For ZrVC2 (C2/m), which strain along [100] under uniaxial stress gives a volume per atom of 11.039 Å³ within 0.007 Å³? Calculations with PBE in VASP answer this. The run grid is fixed at -1.6, -0.8, 0, +0.8 and +1.6 %. Points between these settings cannot be run.

Run 1 at +1.6 % gives 11.098 Å³. The value so far is too high. Since stretching a crystal usually gives it more volume, the next setting is 0 %. It gives 11.023 Å³. Bracket: 0 % to +1.6 %. Next setting inside the bracket: +0.8 %. Result: 11.059 Å³. The search ends without a match. 0 % and +0.8 % are neighbours, and their results bracket 11.039 Å³. Both miss the tolerance. The closest is 0 % at 11.023 Å³. Linear interpolation puts the target near +0.36 %.